This section describes a search among 11 crystals of space group P-4m2 for one whose mean nearest-neighbour distance equals 1.7752 Å, within 0.0300 Å. Each candidate is calculated individually with PBEsol in Quantum ESPRESSO 7.5. For all candidates, the mean atomic mass is available in advance. The values are as follows.

| candidate | mean atomic mass (u) |
|---|---|
| AlPN2 | 21.5 |
| MgHgSe2 | 95.7 |
| Cu2ICl | 72.4 |
| Ti8N5 | 34.8 |
| GaInBi2 | 150.6 |
| YNbO4 | 41.0 |
| Cu7Ag2Au3 | 104.3 |
| Cd4Se3S | 89.8 |
| Li4Ti2SiGeO10 | 21.3 |
| ZnPbP2 | 83.6 |
| ZrHfSi2O8 | 37.8 |

Earlier results for crystals of space group P-4m2 show that those with a higher mean atomic mass mostly have a larger mean nearest-neighbour distance. This relation is used to guide the choice of candidates.

For MgHgSe2, the first crystal considered, the calculation gives 2.5920 Å. As the result is too high, a candidate with a lower mean atomic mass is taken next. For Li4Ti2SiGeO10 (21.3 u), the calculation gives 1.7722 Å. This crystal is therefore the one sought, and the search ends after two runs.